### Finding a crystal of chosen band gap among crystals that contain aluminium

Calculations with PBEsol in CP2K are run on one candidate at a time to find which of 15 crystals that contain aluminium has a band gap of 3.39 eV, within 0.20 eV.

Earlier calculations supply the formation energy for the candidates, tabulated here.

```
candidate             formation energy (eV/atom)
LuAlO3 (R3c)                              -3.333
Ti2TaNbAl8 (Cm)                           -0.364
Al2In2SbAsP2 (Pm)                         -0.251
AlGa3Sb2N2 (Pmm2)                         -0.060
AlAgRe2 (P4/mmm)                           0.569
Al4CuRu (P4/mmm)                          -0.229
LaLuAl2O6 (Imm2)                          -3.323
Zr2Hf2TiAlN6 (C2)                         -1.807
AlAuS2 (I-42d)                            -0.622
AlAg (R-3m)                               -0.067
Y3Sc2AlN6 (Cm)                            -1.788
Al2GaInS6 (P-3m1)                         -0.768
AlBiO3 (R3c)                              -2.046
Zr3Hf3Al6C10 (P-3m1)                      -0.618
Ca2TaAlO6 (I4/m)                          -3.174
```

Earlier results suggest that, within crystals that contain aluminium, the band gap is mostly smaller where the formation energy is higher. This informs the next choice.

The search starts with LaLuAl2O6, which gives 4.37 eV. The last result is too high, so a crystal with a higher formation energy comes next: AlBiO3, at -2.046 eV/atom. It gives 2.45 eV. The result falls short, so a lower formation energy is tried: Ca2TaAlO6, at -3.174 eV/atom, gives 4.09 eV. Search closed without a match. On the results so far and the rule guiding the search, the wanted crystal should have a formation energy between -3.174 eV/atom and -2.046 eV/atom, but none of the untried candidates falls within that range. The nearest result was that of Ca2TaAlO6, at 4.09 eV.